The volume per atom of Ti4Co7Ge6 (Im-3m) is to be brought to 12.922 Å³, within 0.030 Å³, by choosing the pressure. MACE-MPA-0 calculations in MACE 0.3.16 are used. Calculations are available only at 0, 2, 4, 6 and 8 GPa.

The search starts at 2 GPa. This gives 13.087 Å³. The last result was too high. In general, pressure lowers the volume per atom. This led to 6 GPa as the next setting, with a result of 12.805 Å³. A straight line through the last two runs reaches the target at about 4.3 GPa. The nearest available setting is 4 GPa. It gives 12.941 Å³. This is within the tolerance, and the search ended.